Tuning the minimum direct gap of GaInO3 (P6_3/mmc) by pressure

GaInO3 (P6_3/mmc): vary pressure until the minimum direct gap is 3.65 eV (tolerance 0.02 eV). Calculated with HSE06@PBE using GPAW 26.7.0. Crystal structures were relaxed with PBEsol before these calculations. Runs are available only at 0, 3, 6 and 9 GPa.

At 0 GPa: 3.37 eV. Result of the first run is below the target. That run already sat at the limit of the range, so the search can only move one way. 6 GPa gives 3.65 eV. The result is close enough to 3.65 eV. Search ends.